The question is at which biaxial strain in the (10-10) plane the phonon-limited hole mobility at 300 K in the strained plane of BN (wurtzite) reaches 1367.18 cm²/(V s), within 50.00 cm²/(V s). I answered it with PBEsol calculations in Quantum ESPRESSO 7.5. Mobilities combine HSE06 bands (VASP) with GGA electron–phonon couplings (Quantum ESPRESSO). Keep in mind that I can only compute at -3.6, -2.4, -1.2 and 0 %.

My first run was at -3.6 %, which gives 1554.26 cm²/(V s).

With the first run placed at one end of the range of settings and its result too high, all remaining candidates lie on a single side. Among them, -2.4 % comes next, and it gives 1396.35 cm²/(V s). That is within the tolerance, so I stopped there.